Using PET-OMat-S in UPET, we searched for the pressure at which LiNbO3 (R-3c) has a lattice parameter c of 13.798 Å, within 0.008 Å. Only 0, 1.5, 3, 4.5 and 6 GPa are available as settings for the runs.

The first run, at 1.5 GPa, gives 13.886 Å. It is known that pressure usually shortens the lattice parameters. The result so far was too high, so the next setting was 4.5 GPa. This gave 13.802 Å. This is within the tolerance, and the search ends.